# Looking through crystals of space group P3m1 for a target value of longitudinal speed of sound

Target: a longitudinal speed of sound of 6.169 km/s, within 0.200 km/s, for one of 12 crystals of space group P3m1. Calculations are done one at a time with PET-OMAD-S in UPET 0.3.1. Candidates with their known mean atomic mass:

```
candidate   mean atomic mass (u)
HfTiTaN3                      75
Zn3Hg3TeS5                    90
Al2InN3                       35
TaWGe                        146
NbSiC2                        36
Cd2HgS3                       87
Cd3Te2Se                     112
Sc2AlGaN4                     30
In3AsPN                       77
TiTaSi2C4                     42
Ga6As5P                       69
MgSnN2                        43
```

Earlier results for crystals of space group P3m1 show that those with a higher mean atomic mass mostly have a lower longitudinal speed of sound. This guides the choice.

Starting with Al2InN3, the longitudinal speed of sound comes out at 7.620 km/s.

To bring the value down, HfTiTaN3 is chosen (mean atomic mass 75 u, higher). Result: 6.217 km/s.

It meets the target of 6.169 km/s. This is the crystal sought.